# Determination of the strain along [001] under uniaxial stress at which RbBr (rock salt) attains a given density

At what strain along [001] under uniaxial stress does the density of RbBr (rock salt) come to 3.481 g/cm³? A result within 0.004 g/cm³ is accepted, and each run is made with PBEsol in ABINIT. Only a limited set of settings is available for the calculations, namely -3, -2, -1 and 0 %.

The first run, at 0 %, gives 3.398 g/cm³. It is known that stretching a crystal usually lowers its density. With the current value too low, the setting is therefore moved to -1 %, and 3.424 g/cm³ is obtained. A straight line through the last two runs reaches the target at about -3.2 %. The nearest available setting is -3 %, which gives 3.479 g/cm³. The required value, 3.481 g/cm³, is reproduced within the tolerance, and the search is concluded.